The change in volume per atom of tungsten-doped crystals: a targeted screening

Among 12 tungsten-doped crystals, we seek one whose change in volume per atom equals -0.71 % within 0.06 %, evaluating the candidates one after another with r2SCAN in GPAW 26.7.0.

For each candidate, the distance to the site's neighbours has already been calculated, and these values are collected in the following table.

| candidate | crystal structure | defect | mean distance to neighbours (Å) |
|---|---|---|---|
| HfTaNbC3 | I4mm | W-doped, cell of 30 atoms | 2.2426 |
| TiH | rock salt | W-doped, cell of 32 atoms | 2.0025 |
| TiB2 | P6/mmm | W-doped, cell of 24 atoms | 2.3836 |
| Nb2AsP | Pc | W-doped, cell of 32 atoms | 2.5553 |
| TaB2 | P6/mmm | W-doped, cell of 24 atoms | 2.4252 |
| Nb4As3P | C2 | W-doped, cell of 32 atoms | 2.5776 |
| NbCo2 | cubic Laves | W-doped, cell of 24 atoms | 2.7735 |
| Zr4Ru2N | Fd-3m | W-doped, cell of 28 atoms | 2.6060 |
| ZrV2 | cubic Laves | W-doped, cell of 24 atoms | 2.9936 |
| TiH2 | fluorite | W-doped, cell of 48 atoms | 1.8733 |
| HfZn2 | cubic Laves | W-doped, cell of 24 atoms | 2.9880 |
| TaNbC | P3m1 | W-doped, cell of 27 atoms | 2.1516 |

Previous results for tungsten-doped crystals suggest that their change in volume per atom mostly falls as the distance to the site's neighbours rises, being smaller where the distance to the site's neighbours is larger. This relation guided which candidates were tried.

The first calculation, for W-doped TaB2, yields -0.59 %.

The value exceeds the target, so the next candidate has a larger distance to the site's neighbours. This is W-doped Nb2AsP, with 2.5553 Å, and it gives -0.69 %.

Its value matches the target of -0.71 % within the tolerance, so this crystal is the one the search was looking for.